### The c-axis product of resistivity and mean free path of MoC (WC type) as a function of pressure

Our task is to find the pressure that brings the c-axis product of resistivity and mean free path of MoC (WC type) to 18.88 ×10⁻¹⁶ Ω m², within 0.03 ×10⁻¹⁶ Ω m². Each trial is a calculation with PBE, run in VASP 6.6.1. Only a fixed set of settings can be run: 0, 3, 6, 9 and 12 GPa.

Our first run is at 6 GPa. It yields 18.69 ×10⁻¹⁶ Ω m².

That is too low. One run does not show which way to go, so a second run follows at 0 GPa. It gives 19.07 ×10⁻¹⁶ Ω m².

Drawing a straight line through the last two results, we expect the target near 3.0 GPa. We run at 3 GPa, the closest setting available, and obtain 18.90 ×10⁻¹⁶ Ω m².

That is close enough to 18.88 ×10⁻¹⁶ Ω m², and we can stop here.